### A screen of crystals that contain bromine for a chosen band gap

We screened 10 crystals that contain bromine for a band gap of 2.6 eV, within 0.1 eV, by calculating one candidate at a time with HSE06@PBE in GPAW 26.7.0. The geometries were taken from an earlier relaxation with PBEsol.

The table below gives the known mean atomic mass of each candidate.

| candidate | structure | mean atomic mass (u) |
|---|---|---|
| K2PdBr4 | P4/mmm | 72.0 |
| NaLiB2Br8 | Amm2 | 57.6 |
| InTl2Br3 | Cmmm | 127.2 |
| Ca2BrN | R-3m | 43.5 |
| Li4H8I2BrClO4 | Pm | 23.4 |
| Sr2AsBr | R-3m | 82.5 |
| TlBr | rock salt | 142.1 |
| Ag2BrCl | Amm2 | 82.8 |
| KH2Br2ClO | Pc | 36.1 |
| Na6BrClO2 | Fm-3m | 28.5 |

Earlier results for crystals that contain bromine showed that those with a higher mean atomic mass mostly had a smaller band gap. This trend guided the choice of candidates.

The search started with Li4H8I2BrClO4 and obtained 5.2 eV. Since the value exceeded the target, the next candidate was chosen with a higher mean atomic mass. The calculation for Ag2BrCl (82.8 u) yielded 1.6 eV. From a straight line through the two latest results, the target was expected near a mean atomic mass of 66.3 u. We therefore calculated K2PdBr4, with 72.0 u, and obtained 2.6 eV. This value fell within the tolerance, so the crystal was accepted and the search was concluded.